**Locating a crystal with a chosen Debye temperature among crystals of three elements**

This protocol describes a search through 9 crystals of three elements for a Debye temperature of 792.89 K, within 10.00 K. The candidates are calculated one by one with UPET at the PET-OMat-S+D3(BJ) level.

For each candidate, the volume per atom is known from previous calculations, as listed here.

```
candidate  structure  volume per atom (Å³)
Sb4Te3S3        C2/m                 28.33
CuSi2P3         Imm2                 17.49
Si6GeSn5        P3m1                 26.22
SiSn3C4        P-43m                 14.39
LaYSe3          Pnma                 27.49
LiInTe2          R3m                 31.67
AlInP2         P-4m2                 22.69
Y2InN3          Immm                 13.88
Sc7InN8         P2/m                 11.41
```

The choice is guided by earlier results for crystals of three elements. In those, crystals with a larger volume per atom mostly show a lower Debye temperature. For CuSi2P3, the first candidate, the Debye temperature is 503.76 K. Since we are below the target, we move to a smaller volume per atom. Y2InN3, at 13.88 Å³, gives 517.16 K. The value falls short of the target. A candidate with a smaller volume per atom is Sc7InN8 (11.41 Å³), and its result is 793.11 K. The search is complete: this is the crystal we were after, found after three runs.